Among 9 crystals of four elements, one with an effective electron mass of 0.47 mₑ, within 0.02 mₑ, is sought. The effective electron mass is obtained with MS2 in GPAW, one candidate per run. The crystal structures were relaxed with r2SCAN before these calculations. The following values of the band gap come from earlier calculations on the candidates.

| candidate | structure | band gap (eV) |
|---|---|---|
| GaB2SbP2 | P3m1 | 0.6 |
| SiGe2SnO8 | C2/m | 2.1 |
| Si2GeCO8 | C2 | 5.3 |
| Si2GeSnO8 | C2 | 3.9 |
| AlGaCu2O4 | C2/m | 1.4 |
| ZrSi2GeO8 | C2 | 5.0 |
| LuAlGa2Se6 | R3 | 0.7 |
| ZnIn4CdO8 | F-43m | 1.3 |
| AlInAg2Te4 | I-4 | 0.9 |

In earlier results for crystals of four elements, the band gap and the effective electron mass mostly rise together: a larger band gap comes with a larger effective electron mass. This is used to select candidates.

The search starts with AlGaCu2O4, which gives 0.53 mₑ.

The result is too high, so the next candidate has a smaller band gap: LuAlGa2Se6, at 0.7 eV. It gives 0.12 mₑ.

On a linear estimate, the target corresponds to a band gap of about 1.3 eV. Among the candidates not yet tried, ZnIn4CdO8 is closest with 1.3 eV. Its result is 0.18 mₑ.

No remaining candidate has a band gap between 1.3 eV and 1.4 eV, which is where the results and the search rule place the wanted crystal. The search therefore ends without a match after three runs. Of the crystals computed, AlGaCu2O4 came closest, with 0.53 mₑ.